For InPO4 (Pnma), we search for the strain along [010] under uniaxial stress that brings the volume per atom to 12.58 Å³, allowing a deviation of 0.01 Å³. All runs use r2SCAN in VASP 6.6.1. Only the following settings are available for runs: -2.4, -1.2, 0, +1.2 and +2.4 %.

A first calculation at 0 % yields 12.44 Å³. At this stage the value is too low. Physics helps with the next step: stretching a crystal usually gives it more volume. We therefore choose +1.2 %, which gives 12.51 Å³. From a straight line through the last two points we estimate +2.4 %. The closest setting available is +2.4 %, giving 12.58 Å³. This result is close enough to the target of 12.58 Å³, and we stop here after three runs.